Among 10 crystals of two elements, one is sought whose effective hole mass equals 2.41 mₑ to within 0.09 mₑ. Candidates are calculated in turn with PBEsol, using VASP 6.6.1. Structural relaxation preceded these calculations and was carried out with PBE. Earlier calculations provide the minimum direct gap for every candidate. These values are given in the following table.

```
candidate,structure,minimum direct gap (eV)
Si3N4,P31c,4.6
ZnS,P6_3mc,1.9
GaN,wurtzite,1.7
MgTe,wurtzite,2.3
HfO2,P2_1/c,4.0
GeO2,P4_12_12,3.0
Si11Ge,Cm,0.9
Si13Ge3,Pm,0.6
Si2Ge,C2/c,0.4
Si3Ge,P3,0.6
```

The choice follows a trend seen in earlier results for crystals of two elements, in which a larger minimum direct gap mostly goes with a larger effective hole mass.

1. The first calculation concerns Si2Ge, and the result is 0.20 mₑ.
2. Since the value is too low, HfO2 is calculated next, its minimum direct gap (4.0 eV) being larger. The result is 2.38 mₑ.

This crystal is the one sought, and the search concludes after two runs.